At which biaxial strain in the (001) plane does the strain normal to the plane of Si3GeSnPbN8 (Pm) come to 1.28 %, within 0.10 %? This was determined from PET-MAD-S 1.6 calculations in UPET 0.3.1. Calculations can be carried out at -2, -1, +1 and +2 % only.

Starting at +1 %, the result is −0.84 %. The value so far is too low. Since a crystal that is stretched in a plane usually gets thinner across it, the next run uses −2 %, which gives 1.26 %. With this, the tolerance is satisfied and the search was stopped.